**BiI (C2/m): maximum gap near the Fermi level as controlled by share of I replaced by Te**

The aim is to find the share of I replaced by Te at which BiI (C2/m) has a maximum gap near the Fermi level of 0.71 eV (tolerance 0.02 eV). Calculations were run with r2SCAN+D3(BJ) in the unnamed code. The available settings are limited to 0, 8.33, 12.5 and 25 %.

At 12.5 %, the starting point, the result is 0.66 eV. This is too low, and a single run does not show which direction to take, so a second run is made at 25 %. It gives 0.43 eV. A straight line through the last two runs reaches the target at about 9.8 %. The nearest available setting is 8.33 %, which gives 0.71 eV. The result falls within the tolerance, which completes the search.